### Search for the share of Ni replaced by Ag at which Ni (fcc) reaches a target density

For Ni (fcc), the share of Ni replaced by Ag is varied until the density is 10.319 g/cm³ within 0.070 g/cm³. All runs use PBEsol in VASP. No settings other than 0, 25, 50, 75 and 100 % are available for runs.

At 100 % the result is 10.764 g/cm³. Run one, at the limit of the range, gave too high a value, which leaves the settings on one side. Of these, 50 % is next and yields 10.286 g/cm³. That is close enough to the target, so the search stops here. Interpolation between the runs puts exactly 10.319 g/cm³ at about 53.5 %.